## Volume per atom of ZnCd3S4 (Cm) against strain along [001] under uniaxial stress, aiming for a target value

The question is at what strain along [001] under uniaxial stress the volume per atom of ZnCd3S4 (Cm) reaches 23.174 Å³, to within 0.010 Å³. It is answered by calculations with PBEsol in GPAW. Runs can only be done at 0, +1, +2 and +3 %. Nothing in between is available.

The first run, at +2 %, gives 23.306 Å³. +1 % was chosen next because stretching a crystal usually gives it more volume and the last value was too high. It comes out at 23.240 Å³.

Drawing a straight line through the last two points puts the target near 0.0 %. We run the nearest available setting, 0 %, and get 23.172 Å³. That meets the target: 0 %, with 23.172 Å³, after three runs in all.